**Determination of the pressure giving a set lattice parameter c for FeNi (P4/mmm)**

Target: a lattice parameter c of 3.5781 Å within 0.0020 Å for FeNi (P4/mmm). Variable: pressure. Calculations: PBE, GPAW. Runs can be made only at 0, 1.5, 3 and 6 GPa.

Starting at 0 GPa: 3.5854 Å.

It is known that pressure usually shortens the lattice parameters. With the value too high, the search moves to 1.5 GPa, which gives 3.5768 Å.

This is close enough to the target, and the search ends here after two runs.

Exact value 3.5781 Å: at about 1.27 GPa, by interpolation between runs.